Goal: a volume per atom of 15.21 Å³ for ZnPt3 (Cu3Au type), within 0.01 Å³, by varying the strain along [001] under uniaxial stress. All runs use PBE in CP2K. Only the settings 0, +1, +2 and +3 % are available for runs.

A first run at +1 % yields 15.24 Å³.
The value is too high, and stretching a crystal usually gives it more volume. The next setting is therefore 0 %, with a result of 15.21 Å³.
With this result inside the tolerance, the search for 15.21 Å³ is complete.